The task is to find the strain along [001] under uniaxial stress at which the maximum zone-centre phonon frequency without LO shift of HfSnO4 (Cmmm) reaches 758 cm⁻¹, to within 1 cm⁻¹. Calculations with PBEsol in VASP 6.6.1 are used to answer it. Runs are limited to -2.4, -1.2, 0, +1.2 and +2.4 %, and no intermediate settings are available.

We began at 0 %, which gives 762 cm⁻¹. That is too high. To establish the direction, a second run at -2.4 % was made, giving 769 cm⁻¹. The last two runs, joined by a straight line, point to about +1.4 %. The run at +1.2 %, the nearest available, gives 758 cm⁻¹. The value falls within tolerance, which concludes the search after three runs.